Identifying a crystal with a target electron affinity among films that contain zinc

The task was to identify which of 11 films that contain zinc has an electron affinity of 2.03 eV within 0.05 eV. The electron affinity was computed successively for individual candidates with r2SCAN+rVV10 in the unnamed code.

As a starting point, the table below lists the band gap of each candidate as obtained in earlier calculations.

| candidate | crystal structure | film | band gap (eV) |
|---|---|---|---|
| Zn4TeSe2S(100) | I-42m | 14.2 Å | 1.0 |
| ZnSnAsP(010) | Cc | 8.1 Å | 0.8 |
| InGaZnO4(11-20) | R3m | 8.4 Å | 1.9 |
| HgZnTe2(110) | I-42d | 11.1 Å | 1.3 |
| MgZnTe2(110) | I-42d | 15.5 Å | 2.6 |
| MgZnO2(11-20) | R3m | 6.5 Å | 2.3 |
| ZnInAsTe(11-20) | R3m | 4.3 Å | 2.0 |
| Y2ZnNiO6(11-20) | R-3 | 10.9 Å | 0.9 |
| Zn2AsBr(11-20) | R3m | 8.1 Å | 1.6 |
| MgZn3O4(11-20) | P3m1 | 4.9 Å | 2.3 |
| Mg2ZnO3(010) | Immm | 8.6 Å | 3.1 |

Among films that contain zinc, a larger band gap has mostly been found together with a smaller electron affinity in earlier results, and the selection of candidates was guided accordingly.

For ZnSnAsP(010), the first candidate, the calculation yields 4.46 eV. The value lies above the target. The next candidate, MgZnTe2(110), has a larger band gap of 2.6 eV and gives 3.20 eV. Since the result is too high, Mg2ZnO3(010), whose band gap is larger at 3.1 eV, was calculated next, giving 2.06 eV. As this value matches the target within the tolerance, the search ends with this crystal, after three runs in total.